The target is a band gap of 1.002 eV, within 0.200 eV, and the candidates are 12 crystals that contain scandium. Calculations with PBEsol in SIESTA are run for one of them at a time.

The following table lists the volume per atom for each candidate, taken from earlier calculations.

| candidate | volume per atom (Å³) |
|---|---|
| YScInN3 (Imm2) | 12.83 |
| LuScO3 (P2_1/m) | 11.94 |
| Sc2N (I4_1/amd) | 15.55 |
| ScTaO4 (P-4m2) | 10.40 |
| YScInN3 (Cmmm) | 12.91 |
| ScP2 (P6/mmm) | 16.25 |
| YScAl2N4 (Pmm2) | 10.72 |
| ScGa3O6 (R3) | 10.33 |
| Sc2AsN (Cm) | 18.91 |
| ScTlCu2O4 (P-3m1) | 13.91 |
| ScAlO3 (C2/c) | 9.45 |
| Y2ScGaN4 (C2/m) | 12.59 |

For crystals that contain scandium, earlier results suggest that where the volume per atom is larger, the band gap is mostly smaller. That points us toward the next candidate.

1. First we calculate ScTlCu2O4 and obtain 0.000 eV.
2. Since the value is too low, we pick a candidate with a smaller volume per atom. That is LuScO3, at 11.94 Å³, which yields 3.775 eV.
3. If we draw a straight line through the last two results, the target falls at a volume per atom of roughly 13.39 Å³. The closest candidate left is YScInN3 (Cmmm), at 12.91 Å³, which yields 0.488 eV.
4. Treating the last two results as lying on a straight line, we expect the target near a volume per atom of 12.76 Å³. We take YScInN3 (Imm2), whose volume per atom of 12.83 Å³ is closest, and get 1.093 eV.

That settles it: YScInN3 (Imm2), at 1.093 eV, meets the target after four runs.